The question addressed is at which strain along [001] under uniaxial stress the mean nearest-neighbour distance of Ti3CoPd2Ge3 (Amm2) comes to 2.4820 Å, within 0.0009 Å. It is answered with r2SCAN calculations in the unnamed plane-wave code. The available settings are limited to -2, -1, 0, +1 and +2 %.

The first run, at 0 %, gives 2.4757 Å. Because stretching a crystal usually moves its atoms apart, and the value so far is too low, the search was moved to +1 %. A value of 2.4789 Å was found.

A straight line through the last two runs reaches the target at about +2.0 %. The nearest available setting, +2 %, gives 2.4824 Å. The result is close enough to 2.4820 Å, so the search is ended. In total, three runs were made.